The aim is to find the biaxial strain in the (001) plane at which the maximum zone-centre phonon frequency without LO shift of TaNbP2 (Imm2) equals 390 cm⁻¹ to within 1 cm⁻¹. I use PBEsol calculations carried out with VASP. Only the settings 0, +1, +2 and +3 % could be computed, so the answer has to be chosen from among them.

My first run, at 0 %, gives 400 cm⁻¹.

My first result, obtained at one limit of the settings, exceeded the target. With only one direction left to explore, I ran +1 % next and obtained 398 cm⁻¹.

The change was in the right direction yet too small. I move further, to +2 %, and obtain 393 cm⁻¹.

Following a straight line through the last two runs, the target should lie near +2.6 %. The nearest available setting, +3 %, gives 390 cm⁻¹.

The result agrees with 390 cm⁻¹ within the tolerance, which concluded the search. In total I made four runs.